## Identifying a crystal with a chosen volume per atom among crystals of three elements

Among 11 crystals of three elements, the aim is a volume per atom of 20.977 Å³ (tolerance 0.400 Å³). Candidates are calculated one by one using PBEsol in GPAW 26.7.0. Known values of mean atomic mass for the candidates are as follows.

| candidate | mean atomic mass (u) |
|---|---|
| TiAu4S4 (I-42m) | 107 |
| CuAgSn2 (Pnnm) | 102 |
| Zn2GaNi3 (P4/mmm) | 63 |
| VMoB4 (P-6m2) | 32 |
| GaCo4Ge3 (R3) | 65 |
| Li2VSe2 (Fmm2) | 45 |
| GePbC2 (P-4m2) | 76 |
| HfTi3O8 (I-42m) | 38 |
| B2SbN (P-4m2) | 39 |
| MgZn3O4 (I-42m) | 36 |
| RuWP2 (Pmn2_1) | 87 |

Guided by earlier results for crystals of three elements, in which the volume per atom is mostly larger where the mean atomic mass is higher, the search proceeds accordingly. The search begins with RuWP2. Its calculated volume per atom is 13.715 Å³. Too low: the next candidate needs a higher mean atomic mass. TiAu4S4, at 107 u, yields 21.013 Å³. This crystal meets the target of 20.977 Å³ within the tolerance, so the search stops here.